## Identifying a crystal with the required effective electron mass among crystals that contain magnesium

Among 10 crystals that contain magnesium, which one has an effective electron mass of 0.07 mₑ, to within 0.01 mₑ? Candidates are calculated one after the other with LDA in CP2K. Earlier calculations provide the band gap for every candidate, as summarised in the following table.

| candidate | structure | band gap (eV) |
|---|---|---|
| Mg8S3O5 | C2 | 1.088 |
| Mg2NCl | R-3m | 2.178 |
| KMgBi | P4/nmm | 0.549 |
| NaMgAs | P4/nmm | 0.994 |
| MgHgS2 | P3m1 | 0.600 |
| MgTiO3 | Cm | 2.575 |
| Mg2ZnCdSeS3 | Cm | 1.821 |
| MgGeN2 | I-42d | 2.995 |
| Mg3Te2Se | Imm2 | 1.928 |
| Mg2Zn2CdTe5 | I-4m2 | 1.362 |

Among crystals that contain magnesium, a larger band gap has mostly been found together with a larger effective electron mass in earlier results, and the search is directed accordingly.

For NaMgAs, the first crystal considered, the calculation gives 0.10 mₑ. Being above the target, this result points to a crystal with a smaller band gap. MgHgS2, whose band gap is 0.600 eV, gives 0.09 mₑ. The target has been exceeded, which calls for a smaller band gap. The next candidate is KMgBi, with 0.549 eV, and the result is 0.06 mₑ. This crystal meets the criterion, and no further candidates need to be examined.